Finding a crystal with the right band gap among crystals that contain aluminium

Our question: among 13 crystals that contain aluminium, which one has a band gap of 2.9 eV, to within 0.2 eV? Each candidate is calculated separately with PBE0 in VASP. The structures used here were relaxed beforehand with PBEsol, another method. Here is the mean atomic mass of each candidate, known before the search begins.

```
candidate              mean atomic mass (u)
Al3GaAs2P2 (R3m)                      45.31
Al2B3N5 (C2)                          15.64
GaAlN2 (P-4m2)                        31.18
Al2CuAgSe4 (I-4)                      67.66
ScAl2GaO6 (P-3m1)                     26.46
AlGa3P4 (P-4m2)                       45.01
Al10Sb5As2P3 (Pm)                     56.07
LiAlSi (half-Heusler)                 20.67
AlPO4 (I-4)                           20.33
ScAlSi2O7 (C2)                        21.83
ScAl2GaN4 (P3m1)                      28.08
AlGa3Sb3As (R3m)                      84.54
YAlO3 (R-3c)                          32.78
```

For crystals that contain aluminium, earlier results suggest that a higher mean atomic mass usually goes with a smaller band gap. This helps us decide which candidate to try. Our first calculation is for GaAlN2, with a result of 4.9 eV. We are above the target, so we go to Al3GaAs2P2, whose mean atomic mass of 45.31 u is higher. This gives 2.6 eV. A linear estimate from the last two results suggests a mean atomic mass of about 43.47 u. Among the crystals still left, AlGa3P4 is nearest, at 45.01 u. Its result is 3.0 eV. This crystal matches the target closely enough, and the search is complete.